### Films that contain aluminium screened for a prescribed ionisation energy

This section describes a search among 9 films that contain aluminium for an ionisation energy of 5.41 eV, with a tolerance of 0.04 eV. Calculations are performed with PBEsol in Quantum ESPRESSO, one candidate at a time. Earlier calculations provide the band gap for each candidate. These values are collected below.

```
candidate	crystal structure	film	band gap (eV)
Al5P3N2(110)	–	10 Å, N at the surface	0.236
Al2In3P5(100)	I-4m2	4.0 Å	1.591
AlInBiP(11-20)	R3m	4.3 Å	1.439
Al2Ga3Sb4As(100)	Imm2	8.6 Å	0.477
Sc4AlN5(110)	I4/m	9.8 Å	0.726
AlP(11-20)	wurtzite	13.5 Å	1.658
ZnAlAsSe(11-20)	R3m	6.0 Å	0.973
LiAlO2(11-20)	R-3m	7.0 Å	3.281
InAlN2(100)	Pmn2_1	4.9 Å	0.759
```

Among films that contain aluminium, earlier results show that the ionisation energy is mostly higher where the band gap is larger. The candidates are chosen with this in mind.

A first calculation is made for LiAlO2(11-20), yielding 5.66 eV.

A smaller band gap is sought in the next candidate because the last result lies above the target. This leads to AlP(11-20), with 1.658 eV, which gives 5.73 eV.

The calculation of AlP(11-20) does not follow the rule of thumb, as the result moved away from the target. Other factors besides the band gap are thus involved, and the search continues. A smaller band gap is sought in the next candidate because the last result lies above the target. This leads to AlInBiP(11-20), with 1.439 eV, which gives 5.03 eV.

Drawing a straight line through the last two points, the target should sit near a band gap of 1.558 eV. Al2In3P5(100) is nearest among those left, with 1.591 eV, and comes out at 5.44 eV.

This is within the tolerance around the target of 5.41 eV, so this crystal is the one sought. The search is ended after four runs.